The objective was a shear modulus of 92 GPa (tolerance 1 GPa) for BaSrHf2O6 (Cmcm), adjusted through the share of Hf replaced by Zr. Runs were done in MACE with MACE-MPA-0+D3(BJ). Runs were possible only at 0, 25, 75 and 100 %.

Run one was done at 25 % and gave 89 GPa.

The first value was below the target. A probe at 100 % was made next and yielded 79 GPa.

By linear estimate from the two latest runs, the target lay near 2 %. The next run used 0 % and gave 92 GPa.

That value lay within the tolerance, and the search was closed.